## Screening crystals that contain selenium for a target band gap

Which of 10 crystals that contain selenium has a band gap of 1.95 eV, within 0.03 eV? To find out, the band gap is calculated with PBEsol+D3 in SIESTA, one candidate at a time. Before these calculations, the crystal structures were relaxed with r2SCAN+D3(BJ).

We already have the mean atomic mass of each crystal, as listed here.

\begin{tabular}{lr}
\hline
candidate & mean atomic mass (u) \\
\hline
SnSeS (C2/m) & 76.6 \\
GaSe (P-6m2) & 74.3 \\
GaInSe2 (Cm) & 85.6 \\
Ga4Se3S (Cm) & 68.5 \\
GaIn3TeSe3 (Pm) & 97.3 \\
SeC2S2N2 (Pnma) & 27.9 \\
InSe (P-6m2) & 96.9 \\
GaIn7Se8 (Cm) & 94.1 \\
Ga7InSe8 (Cm) & 77.2 \\
Sn2Se3S (Cm) & 84.4 \\
\hline
\end{tabular}

Among crystals that contain selenium, a higher mean atomic mass has mostly gone with a smaller band gap in earlier results, and the search uses this to pick candidates.

For Ga4Se3S, the first candidate, the result is 1.11 eV. Since the result is too low, the search turns to SeC2S2N2, whose mean atomic mass is lower at 27.9 u. Its result is 1.96 eV. This is the crystal the search was looking for, found after two runs.